## Selection from films that contain gallium on the basis of electron affinity

Which of 12 films that contain gallium has an electron affinity of 3.63 eV, within 0.05 eV? Candidates are calculated one by one, using WC in SIESTA. Relaxed structures from PBE served as the starting point for these calculations. For each candidate, the band gap from previous calculations is tabulated below.

| candidate | crystal structure | film | band gap (eV) |
|---|---|---|---|
| GaIn4Bi5(100) | I-4m2 | 4.8 Å | 0.63 |
| YAlGaN3(100) | P2_1 | 15.3 Å | 2.27 |
| Ga2AsP(11-20) | R3m | 6.0 Å | 0.38 |
| AlGa2P3(11-20) | P3m1 | 3.9 Å | 2.00 |
| AlGaInP3(010) | Cm | 4.0 Å | 2.03 |
| Ga3AlN4(010) | Cm | 4.8 Å | 1.39 |
| GaAlP2(11-20) | R3m | 11.7 Å | 1.12 |
| GaBP2(11-20) | P3m1 | 3.5 Å | 1.23 |
| GaInO3(0001) | R-3 | 19.1 Å | 1.45 |
| YSc3Ga2In3N9(010) | – | 7 Å, Ga at the surface | 0.34 |
| Al2Ga2AsP3(010) | Cm | 3.9 Å | 2.00 |
| Al2Ga3P5(11-20) | R3m | 5.8 Å | 0.46 |

Past results for films that contain gallium suggest that a larger band gap mostly means a smaller electron affinity, and this is used to guide the search.

First candidate: GaIn4Bi5(100), giving an electron affinity of 3.69 eV. Being too high, this points towards a larger band gap. The candidate GaAlP2(11-20), with a band gap of 1.12 eV, gives 4.24 eV. GaAlP2(11-20) went the wrong way, against the expected trend. Evidently the band gap does not decide the matter alone. Since the value is too high, the search moves to a larger band gap and takes GaInO3(0001) (1.45 eV), which yields 4.72 eV. The result for GaInO3(0001) does not follow the trend with band gap, so the band gap is clearly not all that counts. Since the value is too high, the search moves to a larger band gap and takes YAlGaN3(100) (2.27 eV), which yields 1.37 eV. This is below the target, so a crystal with a smaller band gap was chosen next: AlGa2P3(11-20), whose band gap is 2.00 eV. It gives 3.62 eV. This crystal fits the target, and the search stops here.